This search runs through 14 crystals that contain phosphorus, one calculation at a time, until one has a shear modulus of 21 GPa, within 3 GPa. All calculations use PET-OMAD-S in UPET. Earlier calculations already provide the formation energy of each candidate, as listed below.

| candidate | formation energy (eV/atom) |
|---|---|
| CaAsP2 (C2/m) | -0.62 |
| AlBSbP (P3m1) | -0.07 |
| AlIn2AsP2 (P3m1) | -0.28 |
| Al3Ga3Sb2As2P2 (Pc) | -0.27 |
| Al3GaPN3 (P3m1) | -0.84 |
| Ta3W3B2P2 (Amm2) | -0.49 |
| Nb2Cd3SbP3 (R3m) | -0.02 |
| K3P (P6_3/mmc) | -0.22 |
| TaNbMo4P6 (Cm) | -0.85 |
| Al3In2Sb2P3 (Cm) | -0.24 |
| Al2AsP (R-3m) | -0.30 |
| GaTlAsP (R3m) | -0.05 |
| In4SbP3 (R3m) | -0.13 |
| Al2Ga3As2P3 (Cm) | -0.41 |

In earlier results for crystals that contain phosphorus, the formation energy and the shear modulus have mostly moved in opposite directions, so that a higher formation energy meant a lower shear modulus. The search follows this trend.

For Al2Ga3As2P3, tried first, the shear modulus is 41 GPa. The result is above the target. Turning to a crystal with a higher formation energy, we pick Al3In2Sb2P3 (-0.24 eV/atom) and get 30 GPa. To bring the value down toward the target, we take In4SbP3, with a higher formation energy of -0.13 eV/atom. Its result is 22 GPa. This is close enough to the target of 21 GPa, so this crystal is the one the search was looking for, found after three runs.